Search for the biaxial strain in the (001) plane that gives AgAu2N (P4/mmm) the wanted volume per atom

Here the question is at what biaxial strain in the (001) plane the volume per atom of AgAu2N (P4/mmm) comes to 19.047 Å³ within 0.030 Å³, and it is answered by PBEsol calculations run in GPAW 26.7.0. Only the settings -1, -0.5, 0, +0.5 and +1 % were accessible in the calculations.

The first run, at 0 %, gives 19.290 Å³. So far the result is too high, and stretching a crystal usually gives it more volume. The search therefore moves to −0.5 %, where the value is 19.161 Å³. The linear estimate based on the last two runs is about −0.94 %. Running at the nearest available setting, −1 %, yields 19.032 Å³. The result meets the target of 19.047 Å³ within the tolerance, which ends the search.